This search covers 10 crystals that contain silicon. The target is an elastic constant C11 of 98.4 GPa, within 10.0 GPa. We run SevenNet-l3i5 in SevenNet for one candidate at a time. Earlier calculations give the mean nearest-neighbour distance of each candidate. The table lists them.

| candidate | mean nearest-neighbour distance (Å) |
|---|---|
| Pt2Si3 (P-3m1) | 2.48 |
| LaZn3Si2 (P6/mmm) | 2.71 |
| Si5SnC6 (P3m1) | 1.91 |
| ZrSi4C5 (I-4) | 1.92 |
| CoCuSi2As2 (R3m) | 2.39 |
| VSiC2 (P6_3mc) | 1.89 |
| ZrNbSiC (R3m) | 2.37 |
| BaSc4Si3 (P4/mmm) | 2.87 |
| AlNi4Si (P-6m2) | 2.34 |
| NiRuSi4 (R-3m) | 2.36 |

For crystals that contain silicon, earlier results show that a larger mean nearest-neighbour distance mostly goes with a lower elastic constant C11. We use this to pick the next candidate. Candidate 1 is AlNi4Si. We get an elastic constant C11 of 283.4 GPa. The value is above the target. So the next crystal should have a larger mean nearest-neighbour distance. BaSc4Si3 has 2.87 Å, and it gives 94.9 GPa. This matches the target of 98.4 GPa. The search ends here.